The aim is to find which of 15 crystals that contain aluminium has an effective hole mass of 0.976 mₑ, within 0.030 mₑ. The effective hole mass is calculated for one candidate at a time with PBEsol in VASP 6.6.1. Values of band gap from earlier calculations are collected for all candidates in the following table.

```json
[
  {"candidate": "AlGa3Cd2S8", "structure": "C2", "band gap (eV)": 2.291},
  {"candidate": "Al4GaIn2BN8", "structure": "Cm", "band gap (eV)": 1.922},
  {"candidate": "Al2GaCd3As3Se3", "structure": "Cm", "band gap (eV)": 0.771},
  {"candidate": "Al4GaP4N", "structure": "Imm2", "band gap (eV)": 0.445},
  {"candidate": "AlGa2N3", "structure": "Cc", "band gap (eV)": 2.471},
  {"candidate": "Al3BAs2P2", "structure": "Pmm2", "band gap (eV)": 0.568},
  {"candidate": "TaAlO4", "structure": "C2/c", "band gap (eV)": 3.236},
  {"candidate": "TaAlC2", "structure": "P6_3mc", "band gap (eV)": 0.658},
  {"candidate": "Al2GaBP2N2", "structure": "Pm", "band gap (eV)": 0.769},
  {"candidate": "AlAuS2", "structure": "R-3m", "band gap (eV)": 1.444},
  {"candidate": "Al2Ga2InP5", "structure": "Imm2", "band gap (eV)": 1.324},
  {"candidate": "AlIn2As2P", "structure": "I-4m2", "band gap (eV)": 0.596},
  {"candidate": "Sc6AlInN8", "structure": "C2/m", "band gap (eV)": 0.491},
  {"candidate": "Al2GaIn4As7", "structure": "C2", "band gap (eV)": 0.323},
  {"candidate": "Al3B3P2N4", "structure": "Cm", "band gap (eV)": 1.081}
]
```

For crystals that contain aluminium, earlier results show that a larger band gap mostly goes with a larger effective hole mass, and the choice of candidates followed this trend.

Starting with Al2Ga2InP5, the calculated effective hole mass is 0.281 mₑ.

The value lies below the target. The next candidate, TaAlO4, has a larger band gap of 3.236 eV and gives 0.969 mₑ.

The result matches the target of 0.976 mₑ within the tolerance, so this crystal is the one sought.